We look for the share of Se replaced by Te that gives Sn4Se3S5 (R3m) a volume per atom of 26.0 Å³, within 0.1 Å³, using r2SCAN calculations in the unnamed plane-wave code. For this exercise, the available settings are limited to 0, 33.3, 66.7 and 100 %.

Starting at 66.7 %, the result is 26.9 Å³. The value is too high. One run alone does not tell the direction, so we try 100 % next and get 27.9 Å³.

Taking a straight line through the last two points, the target falls at about 37 %. Running at the nearest setting, 33.3 %, gives 26.0 Å³. With this, the result is within the tolerance and we stop after three runs.